### Screening crystals that contain manganese by volume per atom

Target: a volume per atom of 15.648 Å³, within 0.500 Å³. Candidates: 10 crystals that contain manganese. I calculate them one by one with PBEsol, in SIESTA. The mean atomic mass of each candidate is already known:

```json
[
  {"candidate": "MnGa6 (Cmcm)", "mean atomic mass (u)": 67.61},
  {"candidate": "CaMnO2 (P4/mmm)", "mean atomic mass (u)": 31.75},
  {"candidate": "MnZnCd2S4 (Cm)", "mean atomic mass (u)": 59.17},
  {"candidate": "MnCrN2F2 (Cmmm)", "mean atomic mass (u)": 28.82},
  {"candidate": "MnZn (CsCl type)", "mean atomic mass (u)": 60.16},
  {"candidate": "MnCdTe2 (P-4m2)", "mean atomic mass (u)": 105.64},
  {"candidate": "Mn5Co4Ni (P4/mmm)", "mean atomic mass (u)": 56.91},
  {"candidate": "MnAl6 (Cmcm)", "mean atomic mass (u)": 30.98},
  {"candidate": "Sr2MnFeO6 (P4/mmm)", "mean atomic mass (u)": 38.20},
  {"candidate": "SrMnO3 (P6_3/mmc)", "mean atomic mass (u)": 38.11}
]
```

Previous results for crystals that contain manganese link mean atomic mass and volume per atom. Those with a higher mean atomic mass mostly have a larger volume per atom, and I choose on that basis.

Sr2MnFeO6 comes first. It gives 10.923 Å³.

That is below the target. Next is Mn5Co4Ni, with a higher mean atomic mass of 56.91 u. Result: 11.285 Å³.

Below target. The next choice is MnGa6, with a higher mean atomic mass of 67.61 u, giving 15.452 Å³.

So this is the one, and I stop here.